Calculations with r2SCAN in the unnamed plane-wave code were made one candidate at a time to find which of 15 point defects in crystals that contain gallium had a maximum gap near the Fermi level of 1.61 eV, with a tolerance of 0.10 eV. For each candidate, the distance to the site's neighbours was available from previous calculations, as the table shows.

| candidate | crystal structure | defect | mean distance to neighbours (Å) |
|---|---|---|---|
| AlGaBAs3 | P3m1 | In-doped, cell of 54 atoms | 2.5403 |
| GaCuSe2 | I-42d | C-doped, cell of 40 atoms | 1.9359 |
| InGaZnO4 | R3m | Sb-doped, cell of 28 atoms | 2.2796 |
| GaBO3 | R-3c | Zn-doped, cell of 40 atoms | 1.7753 |
| AlGa2InAs4 | P-4m2 | Ti-doped, cell of 32 atoms | 2.5248 |
| GaSb | zinc blende | B-doped, cell of 32 atoms | 2.3563 |
| Sc2GaIn2N5 | R3m | S-doped, cell of 40 atoms | 2.4504 |
| GaInCuAgSe4 | I-4 | Cd-doped, cell of 32 atoms | 2.6541 |
| AlGa3O6 | R3 | Ge-doped, cell of 40 atoms | 2.0533 |
| GaInAsP | C222 | Sn-doped, −2.4% biaxial strain in the (110) plane, cell of 32 atoms | 2.5967 |
| AlGa4InAs6 | Cm | Ge-doped, cell of 36 atoms | 2.4582 |
| MnGa2Se4 | I-4 | Al-doped, cell of 35 atoms | 2.4242 |
| GaP | wurtzite | Se-doped, cell of 48 atoms | 2.5859 |
| YGaO3 | P6_3cm | Se-doped, cell of 30 atoms | 2.2827 |
| Al2GaInO6 | R3 | Sn-doped, cell of 40 atoms | 2.0818 |

For point defects in crystals that contain gallium, earlier work had found that the maximum gap near the Fermi level tended to be smaller when the distance to the site's neighbours was larger. This served as a guide in choosing candidates.

The first candidate was S-doped Sc2GaIn2N5, whose maximum gap near the Fermi level came out at 1.27 eV. This was too low, so a crystal with a smaller distance to the site's neighbours was taken next: Al-doped MnGa2Se4, whose distance to the site's neighbours was 2.4242 Å. It gave 1.63 eV. This result met the target of 1.61 eV within the tolerance, so the crystal sought had been identified after two runs.